The task here is to find the biaxial strain in its plane that brings the film height of MoSeS (single layer) to 3.39 Å, with a tolerance of 0.01 Å. The answer comes from calculations with PBEsol using GPAW 26.7.0. Calculations are available only at the following settings: -2, -1, 0, +1 and +2 %.

The search begins at 0 %, where the result is 3.36 Å. This lies below the target. To learn which way the value moves, we add a run at +1 %, and it gives 3.34 Å.

The direction was wrong, so we go the other way, to −2 %. The result is 3.42 Å. From a straight line through the two most recent results, the target lies at about −0.9 %. So the next run is at −1 %, the nearest available setting. It gives 3.39 Å. With this, the target of 3.39 Å is met within the tolerance, and the search is complete.